### Searching crystals of space group Pm for a target mean nearest-neighbour distance

The question is which of 12 crystals of space group Pm comes within 0.0300 Å of a mean nearest-neighbour distance of 2.6265 Å. Calculations with PET-OMat-S in UPET 0.3.1 check one candidate at a time. The mean atomic mass of each candidate, known beforehand, appears below.

| candidate | mean atomic mass (u) |
|---|---|
| CuAg3Pd2Sn2 | 104.68 |
| Al2Ga2Sb2AsP | 67.85 |
| AlGa2BAs4 | 59.62 |
| In8Sb3As5 | 103.65 |
| Pt5RuSi5Ge | 107.46 |
| HfV2WSi4 | 72.07 |
| ScNi6Te2C2 | 61.49 |
| Al2In3AsP2N2 | 56.33 |
| ZrTi6PtSi8 | 49.89 |
| TiCoNi2Ge4 | 64.34 |
| Al2InBN4 | 29.45 |
| PdPt3Si4 | 100.50 |

Earlier results on crystals of space group Pm guide the selection. Where the mean atomic mass is higher, the mean nearest-neighbour distance is mostly larger as well.

The first candidate is CuAg3Pd2Sn2, with a mean nearest-neighbour distance of 2.8056 Å. Since the value is too high, we choose PdPt3Si4, whose mean atomic mass is lower at 100.50 u. Its result is 2.4343 Å. That is too low, so the next candidate has a higher mean atomic mass: In8Sb3As5, at 103.65 u. It gives 2.7158 Å. The search ends without a match. The results so far and the search rule place the wanted crystal at a mean atomic mass between 100.50 u and 103.65 u, but no untried candidate falls in that range. The closest result is that of In8Sb3As5, at 2.7158 Å.